**Strain along [100] under uniaxial stress needed for a chosen mean nearest-neighbour distance in Nb2WMo (Cmm2)**

The mean nearest-neighbour distance of Nb2WMo (Cmm2) should come to 2.737 Å, give or take 0.001 Å. We vary the strain along [100] under uniaxial stress and compute the mean nearest-neighbour distance with PET-MAD-S 1.6 in UPET. We can only run the calculations at -0.8, 0, +0.8 and +1.6 %.

At 0 %, the first run gives 2.741 Å. So far the result is too high. We know that stretching a crystal usually moves its atoms apart. This points to -0.8 %, which gives 2.737 Å. This is within the tolerance, so the search ends.